The question is which of 12 crystals of space group P2_1 has a mean nearest-neighbour distance of 2.04 Å, within 0.03 Å. I calculated the mean nearest-neighbour distance for one candidate at a time, with SevenNet-0 in SevenNet.

The mean atomic mass is already known for each candidate. Here it is:

| candidate | mean atomic mass (u) |
|---|---|
| ZrTiSe4 | 76 |
| Re2SiGe | 118 |
| TiGeN2O | 33 |
| PdRuGe2 | 88 |
| HfGeO4 | 53 |
| NiRuGe2 | 76 |
| CoRuSi2 | 54 |
| La2YAlO6 | 49 |
| TiNbO4 | 34 |
| CrMoSi2 | 51 |
| TiSiO4 | 23 |
| GeSnO4 | 43 |

I went by a trend seen in earlier results for crystals of space group P2_1. Those with a higher mean atomic mass mostly have a larger mean nearest-neighbour distance.

Re2SiGe came first. Its mean nearest-neighbour distance is 2.42 Å. The value is too high. Next came ZrTiSe4, with a lower mean atomic mass of 76 u. That gives 2.62 Å. The rule of thumb doesn't hold for ZrTiSe4. Its result moved away from the target, so mean atomic mass is not the whole story. To lower the result, we select TiGeN2O, with a lower mean atomic mass of 33 u. Its value is 1.81 Å. The linear estimate from the last two results points to a mean atomic mass near 45 u. The closest remaining candidate is GeSnO4, with 43 u. Its result is 1.79 Å. With GeSnO4, the rule of thumb failed. Other factors besides mean atomic mass matter here. We are below the target. So we look for a higher mean atomic mass. CoRuSi2, at 54 u, gives 2.36 Å. A straight line through the last two results puts the target at a mean atomic mass of about 48 u. La2YAlO6 comes nearest among those left, at 49 u. It gives 2.03 Å. This is the one. The search among the crystals stops here.